The task: find the strain along [010] under uniaxial stress at which Si2Ge9Sn (Cm) has a mean nearest-neighbour distance of 2.450 Å, to within 0.001 Å. We compute with PBEsol in GPAW. The set of possible settings consists of 0, +1.5, +3 and +4.5 % and nothing in between.

A first run at +4.5 % returns 2.454 Å. The current result is too high. We use the fact that stretching a crystal usually moves its atoms apart and choose +3 % as the next setting. This run gives 2.453 Å. The direction is right, the step too small. At 0 %, further on, we obtain 2.445 Å. The last two runs, joined by a straight line, reach the target near +1.9 %. The run at +1.5 %, the nearest setting, returns 2.449 Å. The run at +1.5 % gives 2.449 Å and meets the target.